Calculations with PBE+D3 in CP2K 2026.2 serve to find the biaxial strain in the (0001) plane at which the density of CdCl2 (R-3m) equals 4.038 g/cm³ within 0.006 g/cm³. No settings other than -1, 0, +1 and +2 % were accessible to the calculations.

At 0 %, the first run yields 3.999 g/cm³. Since stretching a crystal usually lowers its density and the present value is too low, -1 % is the natural next setting. It yields 4.039 g/cm³. With this value inside the tolerance, no further runs are needed.